# Finding the biaxial strain in the (0001) plane that gives Nb2W3C2N3 (P-6m2) a chosen density

The aim is to find the biaxial strain in the (0001) plane giving Nb2W3C2N3 (P-6m2) a density of 12.412 g/cm³, accurate to 0.040 g/cm³. Each run is an r2SCAN calculation in VASP 6.6.1. The set of possible runs is fixed: -2, -1, 0, +1 and +2 %.

Starting at 0 %, the result is 12.522 g/cm³. The value so far is too high. Since stretching a crystal usually lowers its density, the next run moves to +2 %, which gives 12.132 g/cm³.

A straight line through the last two runs reaches the target at about +0.6 %. The nearest available setting is +1 %, which gives 12.326 g/cm³. No setting meets the tolerance. The target of 12.412 g/cm³ lies between the results for 0 % and +1 %, which are neighbours among the available settings, but neither is close enough. The nearer of the two is +1 %, at 12.326 g/cm³. A straight line between the two results reaches the target at about +0.6 %.

Here is the full list of runs from this section, in the order they were run.

| strain (%) | density (g/cm³) |
|---|---|
| 0 | 12.522 |
| 2 | 12.132 |
| 1 | 12.326 |